Here is how I searched the 10 crystals that contain oxygen for one with a band gap of 4.051 eV, to within 0.200 eV. Each band gap was calculated separately with HSE06@PBE in GPAW 26.7.0. Before these calculations, the structures were relaxed with PBEsol.

For every candidate the mean atomic mass was already available, as the table below shows.

\begin{tabular}{lr}
\hline
candidate & mean atomic mass (u) \\
\hline
Hg6Si2O7 (C2/m) & 91.4 \\
SiO2 (I-4m2) & 20.0 \\
ZrHf3O8 (Pmmm) & 62.9 \\
SiO2 (P2\_1) & 20.0 \\
ZrSnPb2O6 (Fm-3m) & 72.0 \\
KLaHf2O6 (Amm2) & 63.1 \\
CsHgAs3O6 (R3) & 59.5 \\
LuYSi2O7 (C2) & 39.3 \\
Li4Hg2SiGeO8 (Pm) & 41.1 \\
Mg4Ta2O9 (P-3) & 40.2 \\
\hline
\end{tabular}

Since earlier results for crystals that contain oxygen show that a higher mean atomic mass mostly comes with a smaller band gap, I let this guide the choice.

The first candidate was Hg6Si2O7, with a band gap of 2.078 eV. That is too low, so next I took a crystal with a lower mean atomic mass: ZrSnPb2O6, whose mean atomic mass is 72.0 u. It gave 3.675 eV. From a straight line through the last two results I estimated a mean atomic mass of about 67.4 u, and KLaHf2O6, at 63.1 u, was the closest one still untried. Its result was 5.486 eV. After three runs, the search has come up empty. Going by the results so far and the rule we used to pick candidates, the crystal we want should have a mean atomic mass between 63.1 u and 72.0 u, but none of the untried candidates falls in that range. The closest we got was ZrSnPb2O6's, at 3.675 eV.